Which of 11 crystals of space group Cm has a formation energy of −2.075 eV/atom, within 0.070 eV/atom? You calculate the formation energy for one candidate at a time with PBEsol in Quantum ESPRESSO. The table below lists the mean nearest-neighbour distance of each candidate, taken from earlier calculations.

```
candidate,mean nearest-neighbour distance (Å)
Y3Al2InN6,2.060
Zr4HfV2N7,2.146
SiSn2C,2.194
Sc3AlInN5,2.160
KYHg2Cl8,2.534
Sc2AlIn3N6,2.015
TaNb3Sb2As2,2.641
Pd3Sn2Sb2,2.694
TiMn2MoO7,1.849
HfMoO5,1.873
Al2Ga3InN6,1.932
```

The choice follows a trend from earlier results for crystals of space group Cm. Where the mean nearest-neighbour distance is larger, the formation energy is mostly higher as well.

For Al2Ga3InN6, the first candidate, you obtain −0.769 eV/atom.

The value is too high. Next is TiMn2MoO7, whose mean nearest-neighbour distance of 1.849 Å is smaller, and the result is −2.096 eV/atom.

TiMn2MoO7 yields −2.096 eV/atom and meets the target. This takes two runs in total.